We look among 10 crystals of space group Cm that contain oxygen for one with a longitudinal speed of sound of 6.011 km/s, within 0.100 km/s. The candidates are calculated one after the other with SevenNet-l3i5, using SevenNet.

For each candidate, the volume per atom is already known from previous calculations. These values are collected below.

| candidate | volume per atom (Å³) |
|---|---|
| Zn4CdGeO6 | 13.71 |
| ScAl3O6 | 10.57 |
| ScAlGa2O6 | 11.28 |
| ScInO3 | 13.06 |
| Sc2HfSiO7 | 13.34 |
| Sc2SiSnO7 | 13.31 |
| BaSr2CdFe2O6 | 15.53 |
| In2SiGeO7 | 12.91 |
| ZnSnO3 | 13.22 |
| Mg2SiSnO6 | 12.12 |

Within crystals of space group Cm that contain oxygen, earlier calculations suggest that a larger volume per atom usually comes with a lower longitudinal speed of sound. That tendency guides which candidate is tried next.

The search begins with ZnSnO3, for which the calculation gives 4.679 km/s. The result is below the target. We therefore move to a smaller volume per atom and take Mg2SiSnO6 (12.12 Å³), which gives 5.963 km/s. So Mg2SiSnO6 is the crystal sought, with a value of 5.963 km/s against 6.011 km/s, found after two runs in all.